### Tuning the biaxial strain in the (100) plane to reach a chosen volume per atom for TeSeO4 (Ima2)

We wanted to find the biaxial strain in the (100) plane at which the volume per atom of TeSeO4 (Ima2) came to 15.0 Å³, within 0.1 Å³, and answered this with PBEsol calculations in VASP. Only -4.5, -3, -1.5 and 0 % were open to calculation, so the answer had to be chosen from among these values.

Starting at 0 %, we found 15.3 Å³. At this stage the value was too high. It is known that stretching a crystal usually gives it more volume. The search therefore continued with -3 %, and the result was 14.5 Å³. Treating the last two results as lying on a straight line gave an estimate of about -1.1 %, so the next run was made at -1.5 %, yielding 14.9 Å³. With the result inside the tolerance around the target of 15.0 Å³, the search finished after three runs.